PBE+D3(BJ) calculations in GPAW are used to find the pressure at which AlB5N6 (P-62m) has an effective electron mass of 0.91 mₑ, to within 0.01 mₑ. Runs are limited to 0, 0.5, 1 and 1.5 GPa.

Starting at 0 GPa, the result is 1.00 mₑ. First run at an extreme setting: the value is too high. All remaining settings lie on one side of it. Next is 0.5 GPa, with a result of 0.97 mₑ.

The last two points put the target near 1.50 GPa on a straight line. Run at 1.5 GPa, the nearest available, gives 0.91 mₑ. This meets the target within the tolerance, and no further runs are needed.